At which strain along [0001] under uniaxial stress does the transverse strain of Mg3Zn2CdSe3S3 (P31m) come to −0.34 %, within 0.07 %? The following runs with PET-OMAD-S in UPET settle this. The workflow can run calculations only at -2.4, -1.2, +1.2 and +2.4 %.

The search begins with a run at +2.4 %, which gives −0.66 %. So far the result is too low, and a crystal that is stretched in one direction usually shrinks across it. The search therefore moves to +1.2 %, on the side that corrects this, and obtains −0.34 %. That is close enough to −0.34 % to fall within the tolerance, and the search stops after two runs.